## A search through films that contain cadmium for a given electron affinity

One of 9 films that contain cadmium is wanted with an electron affinity of 4.293 eV, within 0.040 eV. Candidates are calculated one at a time with LDA, using GPAW. All values refer to crystal structures that were relaxed beforehand with PBE. What earlier calculations tell us about the band gap of the candidates is summarised in this table.

<table>
<tr><th>candidate</th><th>crystal structure</th><th>film</th><th>band gap (eV)</th></tr>
<tr><td>CdPbTeSe(11-20)</td><td>R3m</td><td>8.7 Å</td><td>1.56</td></tr>
<tr><td>Mg5CdO6(100)</td><td>C2/m</td><td>13.9 Å</td><td>0.95</td></tr>
<tr><td>Sr3Cd3Ge3Te8Se4(100)</td><td>–</td><td>13 Å, Se at the surface</td><td>0.67</td></tr>
<tr><td>CdZnS2(11-20)</td><td>P3m1</td><td>4.0 Å</td><td>2.49</td></tr>
<tr><td>CdSe(10-10)</td><td>wurtzite</td><td>7.6 Å</td><td>1.25</td></tr>
<tr><td>SrCdGeTe4(100)</td><td>–</td><td>13 Å, Te at the surface</td><td>0.54</td></tr>
<tr><td>CdTe(10-10)</td><td>wurtzite</td><td>8.1 Å</td><td>1.23</td></tr>
<tr><td>CdS(110)</td><td>zinc blende</td><td>4.2 Å</td><td>1.93</td></tr>
<tr><td>CdSnSb2(11-20)</td><td>R3m</td><td>4.7 Å</td><td>0.70</td></tr>
</table>

For films that contain cadmium, previous calculations show that those with a larger band gap usually have a smaller electron affinity, and the search makes use of this trend. The search starts with CdSe(10-10), which gives 4.750 eV. The value lies above the target. A larger band gap is needed, and CdS(110), with 1.93 eV, gives 4.311 eV. This result is close enough to the target of 4.293 eV, which makes this crystal the one sought.